Finding the strain along [0001] under uniaxial stress that gives Rb3BrCl2 (P-6m2) the wanted transverse strain

The goal is a transverse strain of −0.3 % for Rb3BrCl2 (P-6m2), within 0.1 %. We vary the strain along [0001] under uniaxial stress and calculate each setting with PBE in VASP 6.6.1. We can run the calculations only at -2.4, -1.2, +1.2 and +2.4 %.

The first run, at −2.4 %, gives 0.7 %. With the value too high, we turn to −1.2 %, because a crystal that is stretched in one direction usually shrinks across it. This run gives 0.3 %.

Fitting a straight line to the last two runs puts the target near +0.6 %. We take +1.2 %, the closest setting, which yields −0.3 %. The result falls within the tolerance, and we stop after three runs.